# Picking a crystal by maximum atomic spin moment from among films that contain nickel

Our goal is to find, among 11 films that contain nickel, a crystal with a maximum atomic spin moment of 2.1 μB, to within 0.1 μB. The maximum atomic spin moment is calculated with WC in SIESTA, one candidate at a time. One thing to keep in mind is that the structures were relaxed with PBEsol before these calculations were done.

Earlier calculations give us the density of states near the Fermi level of every candidate, as listed here:

| candidate | crystal structure | film | DOS within 0.2 eV of the Fermi level (states/eV per atom) |
|---|---|---|---|
| CoNi2Cu(110) | Pmm2 | 8.0 Å | 1.20 |
| Fe2Ni3Pt(110) | P4/mmm | 5.4 Å | 1.21 |
| NiPd(001) | C2/m | 17.3 Å | 1.52 |
| MnNi(110) | CsCl type | 4.1 Å | 0.59 |
| CoNiPd2(110) | Pmm2 | 6.4 Å | 1.31 |
| FeCo2Ni(100) | I-4m2 | 3.5 Å | 1.29 |
| CoNi3B2(110) | Fmm2 | 5.4 Å | 0.93 |
| Fe5Co4Ni(110) | P4/mmm | 7.9 Å | 0.69 |
| Mn2Ni3Pd3(111) | – | 8 Å, Pd at the surface | 1.04 |
| MnFeNi(100) | I4mm | 3.6 Å | 1.17 |
| CoNi4(001) | C2/m | 15.7 Å | 1.43 |

Earlier results for films that contain nickel show that those with a higher density of states near the Fermi level mostly have a smaller maximum atomic spin moment, and we use this to guide the choice.

1. The first candidate is NiPd(001), which gives 0.8 μB.
2. As the result falls short of the target, MnFeNi(100), with a lower density of states near the Fermi level of 1.17 states/eV per atom, is calculated next and gives 3.8 μB.
3. The linear estimate from the last two results is a density of states near the Fermi level of about 1.37 states/eV per atom. We take CoNi4(001) (1.43 states/eV per atom), the closest one left, and get 1.7 μB.
4. If we draw a straight line through the last two points, the target sits near a density of states near the Fermi level of 1.38 states/eV per atom. The nearest remaining candidate is CoNiPd2(110), at 1.31 states/eV per atom, which gives 2.1 μB.

This is the one, so we stop the search here.